For GeBi2Te2Se2 (R-3m), the pressure is varied until the density comes to 8.12 g/cm³ within 0.04 g/cm³. Method: r2SCAN, program: VASP 6.6.1. Calculations can be carried out at 0, 2, 4 and 6 GPa and at no other settings.

A first run at 0 GPa gives 7.46 g/cm³. The value so far is too low. Since pressure raises the density, the next setting was taken on the side this indicates: 4 GPa, which gave 8.11 g/cm³. This meets the target of 8.12 g/cm³ within the tolerance. No further runs were made.